### Finding the biaxial strain in the (11-20) plane that gives Al2SbAs (R3m) a desired in-plane stress

The aim here is to find the biaxial strain in the (11-20) plane at which Al2SbAs (R3m) has an in-plane stress of 1.09 GPa to within 0.20 GPa. We address this with PBE in GPAW 26.7.0. Runs are available at -2, -1, +1 and +2 % and at no other settings.

Beginning at −1 %, we find −1.23 GPa. The value so far is too low. Since more stretching needs more tensile stress, the next run moved to +2 %, which gave 2.31 GPa. The linear estimate based on the last two runs is about +1.0 %. Running at +1 %, the nearest setting on offer, gives 1.18 GPa. This is close enough to 1.09 GPa to satisfy the tolerance, and the search stops at this point.